Volume per atom screening of crystals of three elements against a target value

This section searches 13 crystals of three elements for one with a volume per atom of 14.015 Å³ within 0.900 Å³. Each candidate's volume per atom is calculated in turn with SevenNet-l3i5+D3(BJ), using SevenNet. The mean atomic mass is already known for every candidate and is listed below.

| candidate | structure | mean atomic mass (u) |
|---|---|---|
| GaIn2Sb3 | Cc | 111 |
| Hf3TiSe8 | P1 | 101 |
| In2CdTe4 | I-4 | 122 |
| AlIn2N3 | P3m1 | 50 |
| TaRhO4 | I4_1md | 58 |
| ZrTiI8 | C2 | 115 |
| BiSBr | Pnma | 107 |
| Zr3HfSe8 | P-4m2 | 90 |
| In3SbO6 | R3 | 56 |
| Mg4Se3S | Pm-3m | 46 |
| La5YO9 | R3 | 62 |
| LiAsO2 | R-3m | 28 |
| Ga2InP3 | P6_3mc | 58 |

For crystals of three elements, previous results indicate that the volume per atom is mostly larger where the mean atomic mass is higher, and the search makes use of this. A first calculation, for In2CdTe4, returns 34.689 Å³. With the value above the target, a candidate with a lower mean atomic mass is needed, and AlIn2N3 (50 u) gives 13.950 Å³. This is the crystal that was sought, and the search ends here.